The aim was to find the biaxial strain in the (001) plane at which the strain normal to the plane of SiGeO4 (Cmmm) reached 0.644 %, within 0.100 %. This was determined by calculations with PBEsol in GPAW. Only the settings -2, -1, +1 and +2 % were open to calculation.

The first run, at -2 %, gave 1.272 %. It was known that a crystal that is stretched in a plane usually gets thinner across it. As the value was too high, -1 % was chosen next, and it gave 0.611 %. The result lay within the tolerance around the target of 0.644 %, so no further run was made.